This memo tracks a search through 9 crystals of space group P-3m1 that contain tin for a density of states near the Fermi level of 0.400 states/eV per atom, within 0.006 states/eV per atom. Each candidate is run separately with PBE in SIESTA 5.4.2. We already have the volume per atom of every candidate from earlier calculations. The table sums it up.

| candidate | volume per atom (Å³) |
|---|---|
| NiCuSn2 | 18.50 |
| In2AgSn | 25.10 |
| Si2Sn | 25.60 |
| In2CuSn | 23.85 |
| SiSn | 28.02 |
| LiAgSn2 | 23.63 |
| SrSi2Sn2 | 27.65 |
| NiAuSn2 | 20.42 |
| ZnPtSn2 | 21.79 |

Within crystals of space group P-3m1 that contain tin, the density of states near the Fermi level is mostly lower when the volume per atom is larger, based on earlier results. We lean on that here.

The first candidate is SiSn, and its density of states near the Fermi level comes out at 0.278 states/eV per atom. We fell short, so the next pick has a smaller volume per atom. That is LiAgSn2, with 23.63 Å³, giving 0.394 states/eV per atom. So this is the one, and the search ends here.